# Tuning the strain normal to the plane of Si3Ge4Sn (Amm2) by biaxial strain in the (010) plane

Task: find the biaxial strain in the (010) plane at which the strain normal to the plane of Si3Ge4Sn (Amm2) reaches 1.9 %, within 0.2 %. Calculations with MACE-MPA-0 in MACE 0.3.16 answer this. Permitted settings for the runs are -2.4, -1.2, +1.2 and +2.4 %. Intermediate values are not available.

Run 1 is at +1.2 %: −0.8 %. The current value is too low, and a crystal that is stretched in a plane usually gets thinner across it. The search therefore moves to −2.4 %. The result there is 2.0 %. The result lies within the tolerance, and no further runs are needed. Exactly 1.9 % corresponds to roughly −2.27 %, by interpolation between the runs.